### Setting the volume per atom of BC2N (P222_1) by strain along [001] under uniaxial stress

For BC2N (P222_1), the strain along [001] under uniaxial stress is varied until the volume per atom lies within 0.006 Å³ of 5.778 Å³. The volume per atom at each setting is calculated with LDA in GPAW. Runs are available only at -1, 0, +1 and +2 %.

The search starts at 0 %, where the value is 5.696 Å³.

The result so far is too low. Since stretching a crystal usually gives it more volume, the next run uses +1 %, which gives 5.737 Å³.

The last two results, joined by a straight line, point to about +2.0 %. We run the nearest available setting, +2 %, and obtain 5.779 Å³.

The search is complete after three runs, since this value is within the tolerance.